We searched for the biaxial strain in the (110) plane at which the minimum direct gap of BaTiO3 (cubic perovskite) equals 1.865 eV to within 0.010 eV. All runs used PBE as implemented in VASP. Only the settings 0, +0.8, +1.6 and +2.4 % can be computed.

The first run, at +0.8 %, gave 1.789 eV. The value was too low, but one run cannot show the direction. We therefore ran a second calculation at 0 % and obtained 1.865 eV. This lies within the tolerance of the target value. No further runs are needed.